Calculations with HSE03 in VASP are used to find out which share of S replaced by Se brings the ionisation energy of ZrHf2S6 (single layer) to 5.932 eV, to within 0.030 eV. For the relaxation of the crystal structures, PBEsol was used, a different method from the one behind these values. No settings other than 0, 16.7, 58.3, 91.7 and 100 % can be used in the calculations.

A first run is made at 58.3 %, and it gives 6.195 eV. This is too high, and one run alone does not show which way to go, so a second run is made at 100 %. It gives 5.865 eV. A linear estimate from the last two runs gives about 91.5 %. The next run is therefore made at 91.7 %, the nearest available setting, and gives 5.932 eV. This meets the target of 5.932 eV within the tolerance, and the search ends.